The question here is which of 13 crystals of two elements has a longitudinal speed of sound of 3.018 km/s, within 0.200 km/s. We calculate the longitudinal speed of sound one candidate at a time with PET-MAD-S 1.6 in UPET. The mean atomic mass is known for each crystal on the list:

| candidate | mean atomic mass (u) |
|---|---|
| NbAl3 (I4/mmm) | 43.46 |
| Mg3P2 (P-3m1) | 26.97 |
| NaF (rock salt) | 20.99 |
| TaNb3 (Fm-3m) | 114.92 |
| Na3P (I4/mmm) | 24.99 |
| SnO2 (rutile) | 50.24 |
| Au2Bi (cubic Laves) | 200.97 |
| SrB6 (Pm-3m) | 21.78 |
| Mg5Al2 (C2/m) | 25.07 |
| Al5Cu (P-3m1) | 33.08 |
| CaB6 (Pm-3m) | 14.99 |
| LaCd (CsCl type) | 125.66 |
| YP (rock salt) | 59.94 |

Earlier results for crystals of two elements show that those with a higher mean atomic mass mostly have a lower longitudinal speed of sound, and we use this to guide the choice.

Our first choice is Mg3P2, and we get 6.973 km/s. Too high. TaNb3, whose mean atomic mass is 114.92 u, is higher in mean atomic mass and gives 3.582 km/s. A straight line through the two latest results crosses the target at a mean atomic mass of about 129.55 u. So we pick LaCd, with 125.66 u, and get 2.975 km/s. That settles it: this is the crystal we were looking for, found after three runs.